Task: find the pressure that brings the lattice parameter a of MnCd2Rh (Heusler) to 6.4458 Å. The result may deviate by 0.0050 Å. We compute with PBE in VASP. We can run the calculation at 0, 1.5, 3, 4.5 and 6 GPa, and at no other setting.

We start at 0 GPa. The result is 6.5023 Å. The value so far is too high. We know that pressure usually shortens the lattice parameters. The next setting is therefore 1.5 GPa. It gives 6.4723 Å. From the last two runs, a straight line gives about 2.8 GPa. We take 3 GPa, the nearest setting. It returns 6.4443 Å. The result is close enough to 6.4458 Å. No further run is needed.